For SnO2 (rutile), the biaxial strain in the (100) plane is adjusted until the calculated minimum optical phonon frequency lies within 2 cm⁻¹ of 48 cm⁻¹. All runs use LDA in SIESTA 5.4.2. The set of permitted settings is restricted to 0, +1, +2 and +3 %.

The first run, at 0 %, gives 29 cm⁻¹. With +2 %, the next run gives 63 cm⁻¹. This setting was chosen because the first run, made at the outermost available setting, gave a value below the target, which leaves settings on one side only. Assuming a straight line through the last two results, the target lies near +1.1 %. The run is made at the closest available setting, +1 %, and gives 47 cm⁻¹. The value at +1 %, 47 cm⁻¹, satisfies the target of 48 cm⁻¹.